## Crystals that contain cobalt screened for a target shear modulus

Which of the 10 crystals that contain cobalt reaches a shear modulus of 87.80 GPa, within 2.00 GPa? The candidates are calculated in turn with MACE-MPA-0, using MACE 0.3.16. Values of the volume per atom from earlier calculations are available for all candidates and are listed below.

\begin{tabular}{lr}
\hline
candidate & volume per atom (Å³) \\
\hline
MnFeCo9Pt (P3m1) & 11.7 \\
CoPdSiGe (Pm) & 14.0 \\
Al8Co4Ni2PtRh (I4/mmm) & 12.3 \\
Co3Bi2Te2 (C2/m) & 22.9 \\
CoPtSi4 (P4/mmm) & 14.6 \\
CoNiRuSi6 (Imm2) & 13.9 \\
TiAl2Co3 (Pmma) & 12.1 \\
FeCoNi (Imm2) & 11.3 \\
TiNbCo6 (P4/mmm) & 11.9 \\
Al5CoIr (Cm) & 14.2 \\
\hline
\end{tabular}

Earlier results for crystals that contain cobalt show that those with a larger volume per atom mostly have a lower shear modulus. This guides the choice of the next candidate. We begin with TiAl2Co3, which gives 91.49 GPa. The value is above the target, which points to a larger volume per atom. Accordingly, Al8Co4Ni2PtRh (volume per atom 12.3 Å³) is calculated and gives 87.04 GPa. The result falls within the tolerance, and the search among the crystals stops here after two runs.